Finding the strain along [001] under uniaxial stress at which BaZrO3 (cubic perovskite) reaches a target density

We wanted to find the strain along [001] under uniaxial stress at which the density of BaZrO3 (cubic perovskite) came to 6.156 g/cm³, within 0.009 g/cm³, and answered this with PBEsol calculations in VASP. Only -2.4, -1.2, 0, +1.2 and +2.4 % were open to calculation, so the answer had to be chosen from among these values.

The search started with a run at 0 %, which gave 6.240 g/cm³. The result so far was too high. Since stretching a crystal usually lowers its density, the next run used +2.4 %, which gave 6.152 g/cm³. This fell within the tolerance, so the search was complete after two runs.